The aim here is to find which of 11 crystals of space group Cm has a mean nearest-neighbour distance of 2.2204 Å within 0.0400 Å, calculating the mean nearest-neighbour distance with PET-OMat-S in UPET for one candidate at a time. For every candidate, the table below gives the mean atomic mass, which was known beforehand.

| candidate | mean atomic mass (u) |
|---|---|
| V4AlPd2Bi | 81.57 |
| SiGe2Sn3 | 88.25 |
| Al2Ga2InN5 | 37.83 |
| AlB2PN2 | 17.93 |
| Cd6Te5Se | 115.95 |
| In5Sb2AsP2 | 95.45 |
| SrMg2Al2 | 38.04 |
| TaNb5C5 | 64.14 |
| NbWAs2P2 | 81.42 |
| HfVO4 | 48.90 |
| Cd5Te2Se2S | 100.73 |

Since earlier results for crystals of space group Cm mostly pair a higher mean atomic mass with a larger mean nearest-neighbour distance, candidates were chosen with this in mind.

Starting with SiGe2Sn3, the calculation yields 2.5672 Å. Since the result lies above the target, the next candidate has a lower mean atomic mass. It is TaNb5C5, at 64.14 u, and it gives 2.1560 Å. The value is too low, which points to a crystal with a higher mean atomic mass, and NbWAs2P2, whose mean atomic mass is 81.42 u, yields 2.5357 Å. After three runs, the search closes without finding the crystal. The rule that guided it, applied to the values obtained, calls for a mean atomic mass from 64.14 u to 81.42 u, but no remaining candidate has a mean atomic mass in that range. The closest value came from TaNb5C5, which gave 2.1560 Å.